**Going through films with (001) faces that contain oxygen to match an electron affinity**

We're looking through 9 films with (001) faces that contain oxygen for an electron affinity of 5.89 eV, with a tolerance of 0.07 eV. The electron affinity of each candidate is calculated with r2SCAN in VASP 6.6.1 as we go. These calculations start from structures relaxed earlier with another method, namely PBEsol.

We can write down the band gap for each candidate, since earlier calculations already give it:

```
candidate      crystal structure                     film  band gap (eV)
SiGeN2O(001)                P2_1                    9.6 Å          3.185
SnO2(001)                 rutile                    6.4 Å          1.302
SiGeO4(001)              P-42_1m                   16.7 Å          1.498
ZrGeSeO3(001)                  –  10 Å, Se at the surface          0.625
TiGeO4(001)              P-42_1m                    5.9 Å          3.335
CaMgO4(001)               P2_1/c                   10.3 Å          3.684
TiMoN2O2(001)               C2/m                    6.3 Å          1.669
YNbO4(001)                  P2/c                   10.5 Å          3.873
TiGe2O6(001)                  C2                    5.8 Å          2.829
```

So for films with (001) faces that contain oxygen, earlier results say the band gap and the electron affinity mostly move in opposite directions. A larger band gap tends to mean a smaller electron affinity, and we pick on that basis.

Our first calculation is for SiGeN2O(001), which comes to 3.56 eV. This undershoots. The search turns to SnO2(001), whose band gap is smaller at 1.302 eV. The result is 5.94 eV. That matches 5.89 eV, so the search ends here after two runs.